Among 8 crystals that contain indium, we look for a crystal whose formation energy equals -0.750 eV/atom within 0.030 eV/atom. Each candidate is calculated in turn with HSE06 in VASP. Earlier calculations provide the mean nearest-neighbour distance for every candidate, as the following table shows.

```
candidate,mean nearest-neighbour distance (Å)
Sc2AlInN4 (P4mm),2.12
NaInCd2Se4 (I-42m),2.64
InAs (wurtzite),2.64
GaInAs2 (P3m1),2.51
ZnInCdCuS4 (I-4),2.39
Sc3In3WO12 (R3),2.00
Al3Ga2InAs6 (P3m1),2.47
ZnIn2Se4 (P-42m),2.52
```

For crystals that contain indium, earlier results link a larger mean nearest-neighbour distance to a higher formation energy in most cases, which directs the search.

For Sc2AlInN4, the first candidate, we obtain a formation energy of -1.220 eV/atom. The value falls short of the target, and we choose ZnInCdCuS4, whose mean nearest-neighbour distance is larger at 2.39 Å. It gives -0.729 eV/atom. With -0.729 eV/atom, ZnInCdCuS4 satisfies the target of -0.750 eV/atom, and the search ends after two runs.